Finding the biaxial strain in the (110) plane at which TaNbCu6Te8 (P-42m) reaches a target density

This section seeks the biaxial strain in the (110) plane that brings the density of TaNbCu6Te8 (P-42m) to 6.50 g/cm³, within 0.01 g/cm³. The calculations are done with PET-MAD-S 1.6 in UPET. Only the settings -1.6, -0.8, 0, +0.8 and +1.6 % were available for the runs.

At 0 %, the first run yields 6.57 g/cm³. It is known that stretching a crystal usually lowers its density. With the present value too high, the next run therefore uses +1.6 %, which yields 6.44 g/cm³. According to a linear estimate from the last two runs, the target lies near +0.86 %. The closest available setting, +0.8 %, gives 6.50 g/cm³. With this value inside the tolerance, the search is complete after three runs.